## Which of the films that contain tellurium meets the ionisation energy requirement

Among 12 films that contain tellurium, we look for one whose ionisation energy equals 5.87 eV within 0.03 eV. CP2K calculates the ionisation energy at the LDA level for one candidate at a time. A prior PBE relaxation fixes the structures used here.

Earlier calculations supply the band gap for every candidate. The table collects these values.

| candidate | crystal structure | film | band gap (eV) |
|---|---|---|---|
| Al2TeC(11-20) | – | 7 Å, Te at the surface | 0.75 |
| Zn2Hg2TeSe2S(11-20) | R3m | 4.3 Å | 1.72 |
| Bi4AsTe4I(010) | C2/m | 8.7 Å | 0.30 |
| Ge5Te3SeS(010) | Cm | 8.2 Å | 0.87 |
| ZrGeTe4(110) | Cmc2_1 | 3.8 Å | 1.08 |
| Cd2SnTe3(100) | I4/mmm | 4.4 Å | 0.96 |
| CdSn2Te2Se(010) | P2_1/m | 4.4 Å | 0.81 |
| Cd5Te3Se2(010) | Cm | 4.6 Å | 1.96 |
| Zn5Te2Se2S(11-20) | R3m | 8.3 Å | 1.66 |
| ZnCd2Hg2Te5(11-20) | R3m | 6.9 Å | 1.17 |
| BiSb3Te4Se2(010) | Cm | 6.3 Å | 0.59 |
| MgZnTe2(110) | Pmc2_1 | 3.9 Å | 2.42 |

For films that contain tellurium, earlier results link a larger band gap to a higher ionisation energy in most cases, and the search follows this trend.

Starting with ZrGeTe4(110), we obtain 5.15 eV. To raise the value, we pick a crystal with a larger band gap, MgZnTe2(110) at 2.42 eV. It gives 5.85 eV. This crystal meets the target of 5.87 eV, so the search ends after two runs.